### Density of HfMoTe2S2 (P3m1) as a function of biaxial strain in the (0001) plane

Search for the biaxial strain in the (0001) plane that brings the density of HfMoTe2S2 (P3m1) to 7.206 g/cm³, within 0.010 g/cm³. The values are calculated with rev-vdW-DF2 in VASP. Runs can be made only at -1.6, -0.8, 0, +0.8 and +1.6 %. Settings in between cannot be run.

Start at 0 %. Result: 7.052 g/cm³. Because stretching a crystal usually lowers its density and the current value is too low, the next setting to try is -1.6 %. This yields 7.204 g/cm³. This lies within the tolerance. The search ends.